Which shear strain between [11-20] and [1-100] gives KNbO3 (R3m) a mean nearest-neighbour distance of 2.086 Å, to a tolerance of 0.001 Å? Runs with SevenNet-l3i5 in SevenNet 0.13.0 settle the question. Runs can be performed only at 0, +1.5, +3 and +4.5 %.

The initial run is made at 0 % and gives 2.089 Å. At the extreme setting used first, the value was too high. This leaves only the settings on one side to be tried. The run at +3 % gives 2.080 Å. A straight line through the last two runs reaches the target at about +1.0 %. The nearest available setting, +1.5 %, gives 2.084 Å. The target of 2.086 Å lies between the results for 0 % and +1.5 %, which are neighbouring settings, but neither falls within the tolerance. The closer of the two is +1.5 %, at 2.084 Å. A linear interpolation between them reaches the target at about +0.9 %.